## Target minimum direct gap for GaCuS2 (I-42d) through adjustment of the biaxial strain in the (001) plane

The question here is at which biaxial strain in the (001) plane the minimum direct gap of GaCuS2 (I-42d) reaches 0.97 eV, within 0.01 eV. We answer it with MS-PBEl calculations in VASP. Only the settings -1.5, -0.75, 0, +0.75 and +1.5 % can be computed, and the search is restricted to these values.

Our starting point is 0 %, which gives 1.01 eV.

Since the result is too high and the direction is not yet known, a second run follows at +0.75 %, giving 0.97 eV.

This is within the tolerance, so the search ends here.